Screening crystals of space group P-1 for a target volume per atom

Goal: a volume per atom of 12.07 Å³, within 0.40 Å³, among 11 crystals of space group P-1. Candidates are run singly with HSE06+D3(BJ) in the unnamed plane-wave code. The table gives the known mean atomic mass of every candidate.

| candidate | mean atomic mass (u) |
|---|---|
| H3C4S2NO | 13.2 |
| H5C5N3O | 8.8 |
| H5C9Cl | 9.9 |
| V2O5 | 26.0 |
| Te2H3C4NO | 30.6 |
| H2SeC6S2I2 | 36.2 |
| HgH4C3I2N | 46.2 |
| C4S3Br4 | 42.2 |
| C4S3Cl4 | 26.0 |
| C4S3F4 | 20.0 |
| PH20C20S12O4F6 | 13.6 |

Earlier results for crystals of space group P-1 show that those with a higher mean atomic mass mostly have a larger volume per atom. This guides the choice of the next candidate.

First run: HgH4C3I2N, giving 17.23 Å³. Te2H3C4NO follows, chosen for its lower mean atomic mass of 30.6 u. Result: 13.85 Å³. A straight-line estimate gives a mean atomic mass of about 22.4 u. Of the remaining candidates, C4S3F4 at 20.0 u is nearest. Result: 16.48 Å³. C4S3F4 does not follow the rule of thumb. Its result moved away from the target, so mean atomic mass alone does not decide. To bring the value down, H5C5N3O (mean atomic mass 8.8 u, so lower) is tried: 9.59 Å³. A straight line through the last two results puts the target at a mean atomic mass of about 12.8 u. Closest among those left is H3C4S2NO (13.2 u), which gives 12.33 Å³. The result lies within the tolerance, so the search stops at this crystal.